Finding the strain along [010] under uniaxial stress that gives TaNb2VO10 (Pm) a chosen transverse strain

We look for the strain along [010] under uniaxial stress that gives TaNb2VO10 (Pm) a transverse strain of 0.82 %, within 0.07 %, using PBE calculations in GPAW. The available runs cover -2.4, -1.2, +1.2 and +2.4 % and nothing in between.

A first run at +2.4 % returns -0.69 %. So far the result is too low, and a crystal that is stretched in one direction usually shrinks across it. That points the search toward +1.2 %, where the value becomes -0.35 %.

Drawing a straight line through the last two points puts the target near -2.9 %. The closest setting we can use is -2.4 %, and it yields 0.78 %. The value meets the target of 0.82 % within the tolerance. The search is complete after three runs.